Search among crystals that contain ruthenium for a target density

Which of 12 crystals that contain ruthenium has a density of 11.2 g/cm³, within 0.2 g/cm³? The density is calculated with PBE in VASP, one candidate at a time.

Known values of mean atomic mass for all candidates:

```
candidate            mean atomic mass (u)
Y4MgScRu2 (R-3m)                    78.38
Ru2Ge3 (P-3m1)                      84.01
EuGaRu2As (I4mm)                    99.75
NiCuRu (P3m1)                       74.44
FeRuBi2O6 (C2/m)                    67.09
Sc2Fe3Ru3C2 (P-4m2)                 58.47
RuSi (P2_13)                        64.58
NiPtRu2 (Cmmm)                     113.98
Pd2Ru2Si3Ge (Pm)                    71.48
Co3Ni2Ru (P-3m1)                    65.88
CrRuO3 (R3c)                        40.21
Nb2Ru9Mo (P4/mmm)                   99.28
```

Within crystals that contain ruthenium, earlier data link a higher mean atomic mass with a higher density in most cases. This guides the choice, and the rule is not applied beyond crystals that contain ruthenium. Starting with RuSi, the calculated density is 8.1 g/cm³. Too low: the search moves to a higher mean atomic mass, choosing Nb2Ru9Mo (99.28 u). The result is 11.3 g/cm³. The search stops here, since this crystal meets the target. Total: two runs.